Finding a crystal with a target maximum zone-centre phonon frequency without LO shift among crystals that contain tin

Goal: find, among 13 crystals that contain tin, one with a maximum zone-centre phonon frequency without LO shift of 163.32 cm⁻¹ (±20.00 cm⁻¹). Each candidate is calculated in turn with rVV10 in the unnamed plane-wave code.

Here are the candidates with their volume per atom, taken from earlier calculations:

| candidate | structure | volume per atom (Å³) |
|---|---|---|
| CdSnO2 | P4mm | 17.928 |
| ZrSn3Te8 | P-3m1 | 32.801 |
| PtSn3Se8 | P-3m1 | 25.536 |
| SiSnPbC | R3m | 20.726 |
| CaSnO2 | P4mm | 17.995 |
| SnBiSbTe4 | R3m | 34.766 |
| Pt3SnSe4S4 | P2/m | 21.647 |
| ZnSn3O4 | P4mm | 18.104 |
| Ca2TiSnO6 | P4mm | 13.641 |
| Sn3Se3S | P2_1/m | 27.545 |
| SrZrSnPbO6 | F-43m | 14.352 |
| CuSnO2 | P4mm | 15.879 |
| TiSnSe2S2 | P3m1 | 23.347 |

Among crystals that contain tin, those with a larger volume per atom have mostly had a lower maximum zone-centre phonon frequency without LO shift in earlier results. That guides which candidate to try.

CuSnO2 goes first and gives a maximum zone-centre phonon frequency without LO shift of 508.90 cm⁻¹.

Above the target. A larger volume per atom is tried with PtSn3Se8 (25.536 Å³), which gives 228.78 cm⁻¹.

Joining the last two results by a straight line, the target falls at a volume per atom of about 27.793 Å³. Next is Sn3Se3S, at 27.545 Å³: 245.74 cm⁻¹.

That went against the rule of thumb: Sn3Se3S is further from the target, so more than the volume per atom matters. Since the value is too high, the next candidate is ZrSn3Te8, whose volume per atom is larger (32.801 Å³). Result: 176.06 cm⁻¹.

So this one matches 163.32 cm⁻¹, and the search ends here.